At what strain along [11-20] under uniaxial stress does the uniaxial stress of ZnGeO3 (R3c) reach -3.739 GPa, within 0.700 GPa? Calculations with rigid-ion Morse in LAMMPS 22 Jul 2025 answer this. The choice of setting is limited to -2, -1, +1 and +2 %.

First run: -6.740 GPa at -2 %.

The value so far is too low. It is known that more stretching needs more tensile stress. The next setting is therefore +1 %. It gives 3.313 GPa.

The next setting comes from a straight line through the last two runs, which gives about -1.1 %. The nearest available choice is -1 %. The run there gives -3.311 GPa.

This lies close enough to the target of -3.739 GPa. The search stops after three runs.